Tuning the band gap of ZnSiAs2 (I-42d) by biaxial strain in the (110) plane

At which biaxial strain in the (110) plane does the band gap of ZnSiAs2 (I-42d) reach 0.892 eV, within 0.030 eV? We answered this with calculations using PBEsol in VASP 6.6.1. Calculations are available only at -3.6, -2.4, -1.2 and 0 %, so the answer is limited to these settings.

Starting at 0 %, we obtain 1.027 eV. With the first run at an extreme setting giving too high a value, there was only one way to go, and -2.4 % was run next, giving 0.701 eV. By a linear estimate from the last two results the target lies near -1.0 %, so the next run was at -1.2 %, the closest available, giving 0.892 eV. The result falls within the tolerance, so no further runs are needed. In total the search took three runs.